**Worked example: the thickness of a film with (110) faces at which InP (zinc blende) reaches a given surface energy**

For InP (zinc blende) we seek the thickness of a film with (110) faces that brings its surface energy to 0.571 J/m², allowing a tolerance of 0.006 J/m². The calculations are run with PBEsol in Quantum ESPRESSO. The settings at which a run can be made are 4.2, 8.3, 12.5 and 16.6 Å, and none besides.

We begin at 12.5 Å and obtain 0.690 J/m². Since the result is too high and its trend is not yet known, a second calculation is carried out at 8.3 Å, giving 0.680 J/m². The direction was correct but the distance too small, so 4.2 Å comes next, giving 0.570 J/m². This meets the target of 0.571 J/m² within the tolerance, and the search ends after three runs.